Search over pressure for a prescribed lattice parameter a of CsI (CsCl type)

The question is at which pressure the lattice parameter a of CsI (CsCl type) equals 4.32 Å, to within 0.02 Å. It is answered by r2SCAN calculations carried out in GPAW. Runs are available only at the following settings: 0, 2, 4 and 8 GPa.

Starting at 0 GPa, the result is 4.61 Å. The current result is too high. It is known that pressure usually shortens the lattice parameters. Accordingly, 2 GPa is chosen next. Result: 4.43 Å. A straight line through the last two runs reaches the target at about 3.2 GPa. The nearest available setting is 4 GPa, which gives 4.32 Å. This is within the tolerance, and the search ends.